The mean nearest-neighbour distance of Si (R-3) was to be brought to 2.3522 Å, within 0.0040 Å, by choice of the pressure. The runs used PBE in GPAW. No runs were possible between or beyond the listed settings, which were 0, 2.5, 5 and 7.5 GPa.

The run at 5 GPa came first and gave 2.3403 Å. The next setting, 2.5 GPa, was chosen on the side indicated by the fact that pressure usually brings the atoms closer together, as the value so far was too low. It gave 2.3597 Å. Results for 2.5 GPa and 5 GPa, neighbouring settings, fell on either side of 2.3522 Å, both outside the tolerance, so no setting was found. The result for 2.5 GPa, 2.3597 Å, was the closest. On a straight line between the two results the target would be reached at about 3.5 GPa.